Finding the pressure that gives SrCl2 (fluorite) the wanted volume per atom

The question was at which pressure the volume per atom of SrCl2 (fluorite) comes to 27.711 Å³, within 0.060 Å³. I answered it by calculations with optB88-vdW in CP2K 2026.2. Runs are possible only at the following settings: 0, 0.5, 1 and 1.5 GPa.

The calculation at 0 GPa, the first of the series, gave 28.607 Å³.

With the result too high, I relied on the fact that pressure lowers the volume per atom. That points towards 1 GPa, which gave 27.910 Å³.

A linear estimate based on the last two runs gives about 1.29 GPa, so I took the nearest available setting, 1.5 GPa. It gave 27.595 Å³.

The target of 27.711 Å³ falls between the results for the neighbouring settings 1 GPa and 1.5 GPa. Since neither result is within the tolerance, no setting qualifies. The best available is 1.5 GPa, with 27.595 Å³, and a linear estimate between the two results gives about 1.32 GPa.

Below is a table of all the runs mentioned, kept in their original order.

```
pressure (GPa)	volume per atom (Å³)
0	28.607
1	27.910
1.5	27.595
```